Search over biaxial strain in the (0001) plane for a specified band gap of HfTiNi2O6 (R3)

Target for this series: a band gap of 2.296 eV for HfTiNi2O6 (R3), within 0.005 eV, by adjusting the biaxial strain in the (0001) plane. Calculations are done with r2SCAN in VASP 6.6.1. It should be recorded that runs were possible at -1.6, -0.8, 0, +0.8 and +1.6 % and at no other settings.

A first calculation was made at +1.6 %. It gave 2.386 eV. Because the first run was made at the extreme setting and its result was too high, the search can proceed in one direction only. The run at 0 % followed and gave 2.357 eV. The change was in the right direction but insufficient, so the setting was moved further, to -0.8 %. It gave 2.329 eV. According to a linear estimate based on the last two runs, the target lies at about -1.74 %. The nearest possible setting is -1.6 %, and it gave 2.295 eV. This result falls within the accepted tolerance around the target of 2.296 eV. No further setting was tested.